We search 11 crystals that contain aluminium for a density of 7.481 g/cm³, within 0.200 g/cm³, using PET-OMat-S calculations in UPET, one candidate after another. Below, the known mean atomic mass of each candidate is listed:

```
candidate,structure,mean atomic mass (u)
Al8Ni5Cu2Rh,Cmmm,46.2
Sc3AlN4,P2_1/m,27.2
AlIn2As3,I-4m2,80.2
AlAu,Cmmm,112.0
AlNi,P2_13,42.8
Al6AsP5,Pmm2,32.6
Al3Ga2Sb5,C2,82.9
YAl2GaN4,C2/m,33.6
Al5GaAsPN4,P3,30.5
Al6CoRhRu4,P4mm,60.7
Al6Sn,C2/m,40.1
```

Among crystals that contain aluminium, earlier results show that a higher mean atomic mass mostly goes with a higher density. We use this to choose the next candidate.

1. First, AlNi is calculated, giving 5.790 g/cm³.
2. The result is too low, so the search moves to a higher mean atomic mass. For Al6CoRhRu4, with 60.7 u, the value is 7.604 g/cm³.

This crystal matches the target of 7.481 g/cm³ within the tolerance, so it is the one we were looking for.